**Which thickness of a film with (110) faces gives GaAlN2 (P4/mmm) the minimum direct gap I want**

Goal: a minimum direct gap of 1.59 eV for GaAlN2 (P4/mmm), within 0.03 eV, by adjusting the thickness of a film with (110) faces. Calculations: PBEsol, the unnamed code. Runs are possible at 4.1, 8.3, 12.4 and 16.6 Å and at no other settings.

I began with 8.3 Å and got 1.75 eV. The result is too high. I made a second run at 16.6 Å to find the direction, and it gives 1.49 eV. Since 8.3 Å and 16.6 Å bracket the target, the next run is at 12.4 Å, between them, giving 1.58 eV. That is close enough to 1.59 eV, so I ended the search here.